This search looks for the strain along [11-20] under uniaxial stress at which NaInO2 (R-3m) has a uniaxial stress of −1.8 GPa, within 0.3 GPa. Each run uses MACE-MPA-0 in MACE. Runs are available only at -2, -1, +1 and +2 %.

Run one is at +2 % and gives 3.1 GPa. So far the result is too high. Because more stretching needs more tensile stress, the search moved to +1 %. That run gave 1.6 GPa.

A straight line through the last two runs reaches the target at about −1.3 %. The nearest available setting is −1 %. It gives −1.7 GPa. The target of −1.8 GPa is reached within the tolerance. The search ends here after three runs.